Effective electron mass among crystals that contain calcium

The question was which of 11 crystals that contain calcium had an effective electron mass of 0.31 mₑ, within 0.02 mₑ. The effective electron mass was calculated for one candidate at a time with r2SCAN in GPAW. Earlier calculations had given the band gap for each candidate, listed in the table below.

| candidate | structure | band gap (eV) |
|---|---|---|
| Ca10ZnCdO12 | C2/m | 3.789 |
| CaZnIN | R3m | 0.682 |
| CaMgS2 | P4/mmm | 2.842 |
| Ca2ZnH6 | I4/mmm | 1.216 |
| CaHClO | P6_3mc | 6.111 |
| CaMgNF | I-4m2 | 1.372 |
| CaSO4 | Cmcm | 6.970 |
| CaInBr3 | Pnma | 2.831 |
| NaCaP | P-62m | 1.749 |
| CaCd2As2 | P-3m1 | 0.750 |
| CaCN2 | R-3m | 4.009 |

Among crystals that contain calcium, a larger band gap had mostly gone with a larger effective electron mass in earlier results. The choice was guided by this.

CaHClO was calculated first. Its effective electron mass was 0.42 mₑ.

To bring the value down, Ca10ZnCdO12 was calculated next, its band gap being 3.789 eV and thus smaller. The result was 0.45 mₑ.

The value for Ca10ZnCdO12 ran against the rule of thumb. The band gap was therefore not the only factor. Since the value exceeded the target, the next candidate was CaMgNF, with a smaller band gap of 1.372 eV. Its result was 0.30 mₑ.

The crystal therefore met the requirement, and the search stopped here.